For Al2GaIn2P5 (R3m), the strain along [1-100] under uniaxial stress is varied until the volume per atom reaches 22.75 Å³ within 0.02 Å³. All runs use r2SCAN in the unnamed code. Runs are available only at the following settings: 0, +1.2, +2.4 and +3.6 %.

The first run, at 0 %, gives 22.49 Å³.

The result is too low, and because stretching a crystal usually gives it more volume, the search moves to +2.4 %. This run gives 22.76 Å³.

The target of 22.75 Å³ is met within the tolerance after two runs.

Exactly 22.75 Å³ would follow at about +2.31 %, by interpolation between the runs.